A screen of crystals of space group P-3m1 that contain iridium by maximum zone-centre phonon frequency without LO shift

The task is to find, among 9 crystals of space group P-3m1 that contain iridium, one with a maximum zone-centre phonon frequency without LO shift of 373 cm⁻¹, to within 9 cm⁻¹. Each candidate is calculated separately with PBEsol in the unnamed plane-wave code.

Values of the volume per atom for all candidates, known from earlier calculations, are given here.

```
candidate  volume per atom (Å³)
CuIr                     13.017
In3Ir2                   19.175
TlIr2Sn2                 19.946
TlIr2Si2                 16.831
TlIr2Ge2                 17.975
Al3Ir2                   15.434
TlIr2Pb2                 21.382
Ir3Si2                   14.010
K2IrF6                   14.787
```

For crystals of space group P-3m1 that contain iridium, previous results suggest a simple guide: where the volume per atom is larger, the maximum zone-centre phonon frequency without LO shift is mostly lower. The candidates are picked with this in mind.

For In3Ir2, the first candidate, the calculated maximum zone-centre phonon frequency without LO shift is 199 cm⁻¹.

That is too low, so the next candidate has a smaller volume per atom: Al3Ir2, with 15.434 Å³. It gives 371 cm⁻¹.

With this result the search is complete, and this is the crystal that was looked for.